Our question: which of 14 films that contain silicon has a density of states near the Fermi level of 0.29 states/eV per atom, within 0.02 states/eV per atom? We calculate the density of states near the Fermi level for one candidate at a time, with r2SCAN in the unnamed plane-wave code. We already know the mean nearest-neighbour distance of every candidate from earlier calculations. Here they are.

```
candidate	crystal structure	film	mean nearest-neighbour distance (Å)
TiSi(010)	–	8 Å, Ti at the surface	2.6342
Co3Ni5Pt2Si20(11-20)	–	9 Å, Pt at the surface	2.3079
CoNiSiGe(010)	Pmn2_1	10.5 Å	2.2926
Pt2Si(10-10)	P-62m	5.6 Å	2.3679
RuSi(110)	CsCl type	6.2 Å	2.4867
Si13Ge2C5(11-20)	–	8 Å, Ge at the surface	1.9995
NiPdSi2(010)	Pmc2_1	5.9 Å	2.3282
NbSiC2(10-10)	P6_3mc	5.5 Å	1.8792
TiTaSi2Ge2(100)	C2	10.6 Å	2.5614
Ba5LaAl4Si4(010)	–	10 Å, La at the surface	2.8620
LaCoSi(100)	–	8 Å, Si at the surface	2.4425
Si13Sn2C5(11-20)	–	8 Å, Sn at the surface	2.0170
ThCu2Si2(100)	P4/nmm	8.2 Å	2.5004
Si3SnC2(11-20)	P3m1	7.0 Å	1.9480
```

We can use a trend seen in films that contain silicon. Those with a larger mean nearest-neighbour distance mostly have a higher density of states near the Fermi level. Candidate one is Si3SnC2(11-20), with a result of 0.15 states/eV per atom. To bring the value up, the next candidate has a larger mean nearest-neighbour distance: CoNiSiGe(010) (2.2926 Å). The result is 0.65 states/eV per atom. Fit a straight line to the last two points. The target falls at a mean nearest-neighbour distance of roughly 2.0445 Å. We pick Si13Sn2C5(11-20) (2.0170 Å), the nearest one left. We get 0.28 states/eV per atom. This crystal is the one we were looking for.